Runs with PBEsol in the unnamed plane-wave code determine the share of Si replaced by Ge at which Si3N4 (I-43d) has a band gap of 3.595 eV, within 0.100 eV. Only the settings 0, 16.7, 66.7, 83.3 and 100 % are available for this search.

The first run, at 66.7 %, gives 2.559 eV. This is below the target. One run does not show which way to move, so a second run follows at 0 %. It gives 3.957 eV. A straight line through the two latest results meets the target near 17 %. The closest available setting is 16.7 %, which gives 3.561 eV. The value falls within the tolerance of the target, which ends the search.